Calculations with CHGNet 0.3.0 in the chgnet package were run on one candidate at a time to find which of 12 crystals of space group P6/mmm had a volume per atom of 9.1 Å³, within 0.4 Å³.

The table below gives the known mean atomic mass of each candidate.

```
candidate	mean atomic mass (u)
LaPd5	112
HfB2	67
LuB2	66
TiB2	23
CuC6	19
FeB2	26
NbB2	38
ZrMn6Sn6	87
ZrB2	38
CaCu5	60
FeGe	64
CaZn5	61
```

For crystals of space group P6/mmm, earlier results indicated that volume per atom mostly rose with mean atomic mass, with a higher mean atomic mass giving a larger volume per atom. Candidates were chosen accordingly. The search began with FeB2, whose volume per atom came out as 7.3 Å³. Being too low, the value called for a crystal with a higher mean atomic mass. NbB2, at 38 u, was chosen and gave 9.4 Å³. This crystal met the tolerance, and the search ended with it. In total, two runs were made.